**Looking through crystals that contain chlorine for a set volume per atom**

Among 14 crystals that contain chlorine, we look for a volume per atom of 15.44 Å³, within 1.00 Å³. Calculations with PET-OMat-S in UPET handle one candidate at a time.

The mean atomic mass of each candidate is known in advance, as the table shows:

```
candidate	structure	mean atomic mass (u)
Rb3BrCl2	P-6m2	68
BaCl2	Pnma	69
Cs2BrCl	C2/m	95
Cu2NCl	P3m1	44
K2AgCl3	I4/mmm	49
CsInCl2	Cmcm	80
SrCdPCl	Pmm2	67
CsNaCl2	Cmcm	57
NaAuCl2	P4/mmm	73
Sr2Zr2Sb3Cl3	Amm2	83
Cs2Au2Br5Cl	Fmm2	109
Ca3Cu2Cl2O4	I4/mmm	35
GeSnPb2Cl8	Pm	74
KLaCl4	R-3m	53
```

Among crystals that contain chlorine, a higher mean atomic mass usually goes with a larger volume per atom. The search uses this as a guide.

1. The first calculation is for CsNaCl2. It yields 32.39 Å³.
2. This is above the target. A candidate with a lower mean atomic mass should help, and Ca3Cu2Cl2O4 has one, at 35 u. Its result is 14.88 Å³.

It lies within the tolerance, so this is the crystal that was sought. The search took two runs.